## Effect of biaxial strain in the (100) plane on the maximum zone-centre phonon frequency without LO shift of Si3Ge (P-4m2)

We want the biaxial strain in the (100) plane at which Si3Ge (P-4m2) has a maximum zone-centre phonon frequency without LO shift of 476 cm⁻¹, to within 1 cm⁻¹. The runs below use PET-OMAD-S in UPET. Keep in mind that the calculations are available at 0, +1.2, +2.4 and +3.6 % and at no other settings.

The first run, at 0 %, gives 483 cm⁻¹. Starting from an extreme setting, the first result was too high. Settings on that side are exhausted by definition, so we move inward to +1.2 %. The result there is 476 cm⁻¹. This is acceptably close to the target of 476 cm⁻¹, so the search is complete.